**Finding the biaxial strain in the (001) plane that gives Ga4InAs5 (Imm2) a target density**

At which biaxial strain in the (001) plane does the density of Ga4InAs5 (Imm2) reach 5.19 g/cm³, within 0.01 g/cm³? Calculations with GFN1-xTB in tblite 0.8.0 answer this. Calculations are available only at the following settings: -1, 0, +1 and +2 %.

Starting at 0 %, the run gives 5.28 g/cm³.

The value so far is too high. Since stretching a crystal usually lowers its density, the next run moves to +2 %, which gives 5.19 g/cm³.

That falls within the tolerance, which ends the search. It took two runs in total.